This entry documents a search for the biaxial strain in the (0001) plane at which VMoSe4 (P-6m2) attains a maximum atomic spin moment of 0.739 μB (tolerance 0.003 μB), using rev-vdW-DF2 in VASP 6.6.1. Results exist for the settings -2.25, -1.5, -0.75 and 0 % only. Intermediate settings were not computed.

The first run, at 0 %, gives 0.763 μB. The search began at the end of the range of settings. That result exceeded the target, which leaves settings in only one direction. Accordingly, -1.5 % followed, with a result of 0.732 μB.

The results at -1.5 % and 0 % bracket the target. A run at the intermediate setting -0.75 % gives 0.745 μB. The closest result, 0.745 μB, was obtained with -0.75 %, but it is not within the tolerance. Neither is the result of the neighbouring setting. The two settings, -1.5 % and -0.75 %, give values on either side of 0.739 μB, and a linear estimate places the target at approximately -1.10 %.